There are 9 crystals of space group R-3m that contain tellurium to choose from. We look for one with a band gap of 0.57 eV, within 0.08 eV, calculating one candidate at a time with r2SCAN in VASP. The table below lists the volume per atom of each candidate, as known from earlier calculations.

```
candidate  volume per atom (Å³)
Sr2TeSe                    34.2
Te                         32.5
As2Te                      24.1
ScAgTe2                    26.9
LaCuTe2                    29.3
GeSnTe2                    29.4
Pt3Te4                     24.5
SrCaTe2                    35.0
BiTe                       33.3
```

Earlier work on crystals of space group R-3m that contain tellurium shows a common tendency. Those with the larger volume per atom mostly also have the larger band gap. The next candidate is chosen with this in mind.

The search starts with SrCaTe2. The result is 2.03 eV. The result exceeds the target. We therefore turn to LaCuTe2, whose volume per atom of 29.3 Å³ is smaller. Its value is 1.02 eV. The last two results define a straight line. It reaches the target at a volume per atom of roughly 26.8 Å³, so ScAgTe2, at 26.9 Å³, is next. Its value is 0.61 eV. The tolerance is satisfied. The search ends with this crystal.